The question here is which of 15 crystals that contain carbon has a band gap of 3.518 eV, within 0.200 eV. The band gap is calculated with HSEsol in VASP, one candidate at a time. Before these calculations, the structures had been relaxed with PBE.

The mean atomic mass of each candidate is already known and is listed below.

| candidate | structure | mean atomic mass (u) |
|---|---|---|
| SiGe2C | R3m | 46.3 |
| CO2 | P4_12_12 | 14.7 |
| Ca3CO | Pm-3m | 29.6 |
| SrC2 | C2/c | 37.2 |
| Si3SnC4 | R3m | 31.4 |
| Si3C5 | P3m1 | 18.0 |
| K4PbTeC | R3m | 71.9 |
| TiSi2C3 | I-4m2 | 23.3 |
| SrC2 | I4/mmm | 37.2 |
| HfSiC2 | Pm | 57.6 |
| GeC7 | P-43m | 19.6 |
| BaHg2TeC | P3m1 | 135.6 |
| VTlC2 | R3m | 69.8 |
| GeC2O6 | C222 | 21.4 |
| BaCd2TeC | P3m1 | 100.4 |

What helps here is that, for crystals that contain carbon, earlier results show a higher mean atomic mass mostly going with a smaller band gap. I picked candidates on that basis.

Starting with BaCd2TeC, the result was 0.522 eV. Since the result is below the target, I moved to a lower mean atomic mass and took HfSiC2 (57.6 u), which gave 1.000 eV. The result lies below the target. The next candidate was GeC7, with a lower mean atomic mass of 19.6 u, and it gave 3.385 eV. Since that is close enough to 3.518 eV, this crystal is the one the search was meant to find, and the search ends after three runs.